The aim was a band gap of 2.23 eV for ZnS (wurtzite), to within 0.01 eV, by adjusting the strain along [0001] under uniaxial stress. The calculations used PBEsol in Quantum ESPRESSO. Please keep in mind that only -1, -0.5, 0, +0.5 and +1 % can be computed. Intermediate settings are not accessible.

At 0 %, the calculation gives 2.16 eV. Too low, but with only one run the direction is unknown. A run at −0.5 % gave 2.19 eV. Linearly, the target would be reached at about −1.17 %. The nearest setting available is −1 %, and it yields 2.22 eV. The result is within the tolerance, which ends the search after three runs.